The question was which of 12 crystals of space group F-43m had a band gap of 1.921 eV, within 0.200 eV. We calculated the band gap one candidate at a time, with PBEsol in Quantum ESPRESSO. The table below gave the mean nearest-neighbour distance for every candidate, taken from earlier calculations.

| candidate | mean nearest-neighbour distance (Å) |
|---|---|
| Si4GePbN8 | 1.9034 |
| MnFeCoSn | 2.5463 |
| CaMgSc4Se8 | 2.6467 |
| TiSnO4 | 1.8177 |
| BaLaCd4 | 3.1999 |
| VAl4HgSe8 | 2.5265 |
| Mg4SiGeO8 | 1.8188 |
| MgSc4CdSe8 | 2.6115 |
| MgHfTiPbO6 | 2.1152 |
| KCaHfNbO6 | 2.1551 |
| CaTiSnPbO6 | 2.1178 |
| ZnSO4 | 1.5447 |

We relied on a trend from earlier results for crystals of space group F-43m: a larger mean nearest-neighbour distance mostly came with a smaller band gap. Our first calculation was for BaLaCd4 and gave a band gap of 0.000 eV. With the result below the target, we chose CaMgSc4Se8, which had a smaller mean nearest-neighbour distance at 2.6467 Å, and got 1.429 eV. The linear estimate from the last two results gave a mean nearest-neighbour distance of about 2.4562 Å for the target. Nearest among the rest was VAl4HgSe8, at 2.5265 Å, with a result of 0.000 eV. For VAl4HgSe8 the value went the wrong way, which showed that mean nearest-neighbour distance did not tell the whole story. The search continued. To bring the value up, the next pick had a smaller mean nearest-neighbour distance. It was MgHfTiPbO6, whose mean nearest-neighbour distance was 2.1152 Å, and the result was 1.830 eV. That result met the target, and we were done after four runs.